The aim is to find, among 9 films with (100) faces that contain sulfur, a crystal whose minimum direct gap is 1.2 eV within 0.1 eV. Each candidate is calculated in turn with PBEsol in VASP.

The following values of mean nearest-neighbour distance for the candidates come from earlier calculations.

| candidate | crystal structure | film | mean nearest-neighbour distance (Å) |
|---|---|---|---|
| Cd3TeSeS(100) | Imm2 | 8.7 Å | 2.57 |
| MgHg4S5(100) | I-4m2 | 4.1 Å | 2.44 |
| Ba2ZrS4(100) | I4/mmm | 12.3 Å | 2.66 |
| KCu3S2(100) | C2/m | 19.8 Å | 2.37 |
| Bi2SO2(100) | I4/mmm | 7.6 Å | 2.29 |
| AgAuS(100) | Cmcm | 4.5 Å | 2.33 |
| CuAgS(100) | Cmcm | 7.8 Å | 2.25 |
| Zn6TeSe3S2(100) | C2 | 11.9 Å | 2.35 |
| In2TeS(100) | Pmn2_1 | 4.2 Å | 2.66 |

Earlier results for films with (100) faces that contain sulfur link mean nearest-neighbour distance and minimum direct gap: where the mean nearest-neighbour distance is larger, the minimum direct gap is mostly smaller. This rule guides the search.

First up is MgHg4S5(100), with a result of 1.4 eV. That lies above the target. Choosing a larger mean nearest-neighbour distance leads to Cd3TeSeS(100), at 2.57 Å, which gives 1.2 eV. It is therefore the crystal that was sought, and no further candidates need checking.